We want the share of Sn replaced by Ge at which the bulk modulus of SiSn (rock salt) reaches 76.38 GPa, within 0.80 GPa. PBEsol calculations in the unnamed code answer this. The runs exist for 0, 25, 50, 75 and 100 %, and for no other settings.

The search starts at 100 %, with a result of 91.78 GPa. The first run used a setting at one end of the range and gave a value that is too high. Only settings on one side remain. The next run therefore uses 75 %, which gives 86.18 GPa. The linear estimate from the last two runs is about 31 %. The nearest setting we can use is 25 %. The result is 78.79 GPa. The last two runs give a linear estimate of about 9 %. We choose 0 %, the closest setting, and find 76.05 GPa. That is close enough to 76.38 GPa, and we stop here after four runs.